### A search of crystals of space group P4/mmm for a given Debye temperature

Out of 13 crystals of space group P4/mmm we seek one whose Debye temperature is 519 K to within 10 K, computing the Debye temperature for one candidate at a time with SevenNet-0 in SevenNet 0.13.0. For each candidate, the table lists the mean nearest-neighbour distance obtained in earlier calculations.

| candidate | mean nearest-neighbour distance (Å) |
|---|---|
| MnCoNi6 | 2.489 |
| LaLuAl2O6 | 2.010 |
| K2NbBiO6 | 2.213 |
| CrNi2Mo | 2.531 |
| Al2CuIr | 2.615 |
| CaMgSe2 | 2.869 |
| Ba2Nb3PbO9 | 2.230 |
| Sr2TiBiO6 | 2.191 |
| Ba2LiScO4 | 2.157 |
| Ba2Zr3PbO9 | 2.289 |
| Fe3Co2Pt | 2.509 |
| Mg6Cd2CN | 2.380 |
| ScAlN2 | 2.157 |

For crystals of space group P4/mmm, earlier results suggest that the mean nearest-neighbour distance and the Debye temperature mostly move in opposite directions. Candidates with a larger mean nearest-neighbour distance are therefore expected to have a lower Debye temperature. The first run is for MnCoNi6 and gives 408 K. Because the last result falls short of the target, Ba2Zr3PbO9 is taken next for its smaller mean nearest-neighbour distance of 2.289 Å. Its result is 465 K. The value is too low. We move to a smaller mean nearest-neighbour distance and take K2NbBiO6 (2.213 Å), which gives 512 K. The result matches the target of 519 K within the tolerance, and this crystal is the one sought. The search ends after three runs.